**A target band gap among crystals that contain phosphorus**

Which of these 14 crystals that contain phosphorus has a band gap of 0.25 eV, within 0.05 eV? We calculate the band gap one candidate at a time with LDA in FLEUR MaX-R8.1. The atoms sit where a prior PBEsol relaxation put them.

Listed below is the known mean atomic mass for each of the candidates.

```
candidate     structure  mean atomic mass (u)
YZnAgP2            P3m1                    65
In3BP4            P-43m                    60
LuNiP      half-Heusler                    88
AlInP2              R3m                    51
BP          zinc blende                    21
AlGa2InP4         I-42m                    51
Co2PI              R-3m                    69
Zn2PI              R-3m                    72
GaIn2As2P            Cm                    80
Ga4As3P           P-43m                    67
TaNbP4               Cm                    66
GaPt5P           P4/mmm                   154
GaBP2               R3m                    36
Co2BiP            P-6m2                    89
```

In earlier results for crystals that contain phosphorus, the band gap was mostly smaller where the mean atomic mass was higher. This tells us which candidate to try next.

Starting with Co2BiP, we get 0.00 eV. That is too low, so the next pick has a lower mean atomic mass: Zn2PI, at 72 u. It gives 0.00 eV. Too low, which points to a lower mean atomic mass. AlInP2, at 51 u, gives 1.25 eV. Too high, which points to a higher mean atomic mass. Co2PI, at 69 u, gives 0.00 eV. Fit a straight line to the last two results and the target falls at a mean atomic mass of roughly 65 u. We take YZnAgP2, with 65 u, and get 0.27 eV. That is close enough to 0.25 eV. This crystal is the answer, and the search took five runs.